In this example, runs with r2SCAN in VASP are made at different settings of biaxial strain in the (001) plane until the mean nearest-neighbour distance of KLaZrTiO6 (I-4) lies within 0.001 Å of 2.097 Å. Calculations are available only at the following settings: -1.5, 0, +1.5 and +3 %.

Starting at 0 %, the calculation gives 2.109 Å.

Result so far: too high. Physical basis for the next step: stretching a crystal usually moves its atoms apart. Next setting: -1.5 %, giving 2.097 Å. The result lies within the tolerance of the target value, and the search stops after two runs.